Search for the strain along [0001] under uniaxial stress that brings the Fermi velocity of BaSi2 (CdI2 type) to 5.610 ×10⁵ m/s, within 0.003 ×10⁵ m/s. The values are calculated with r2SCAN in the unnamed code. The calculations can be done at -2.4, -1.2, 0, +1.2 and +2.4 % and at no other setting.

First run: 0 %, giving 5.647 ×10⁵ m/s. This is too high. One run does not show the direction. A second run at −2.4 % gives 5.786 ×10⁵ m/s. The last two runs define a straight line. It hits the target near +0.6 %. The run at +1.2 %, the nearest setting, gives 5.620 ×10⁵ m/s. The step was in the right direction. It was too small. At +2.4 % the value is 5.603 ×10⁵ m/s. The search ends without a match. The target 5.610 ×10⁵ m/s falls between the results for +1.2 % and +2.4 %, two neighbouring settings. Neither lies within the tolerance. +2.4 % comes closest, at 5.603 ×10⁵ m/s. Linear interpolation puts the target near +1.9 %.